Using MACE-MPA-0 in MACE, we look for the strain along [100] under uniaxial stress at which the volume per atom of Zr2HfNb2C2N3 (Imm2) equals 12.03 Å³ to within 0.01 Å³. Only the settings 0, +0.8, +1.6 and +2.4 % can be computed, and the search is restricted to these values.

The search begins at +0.8 %, with a result of 11.94 Å³.

The result so far is too low, and stretching a crystal usually gives it more volume. On that basis the search continues with +1.6 %, which returns 11.98 Å³.

Following a straight line through the last two runs leads to roughly +2.60 %. The closest available setting, +2.4 %, yields 12.03 Å³.

This is within the tolerance, so the search ends here.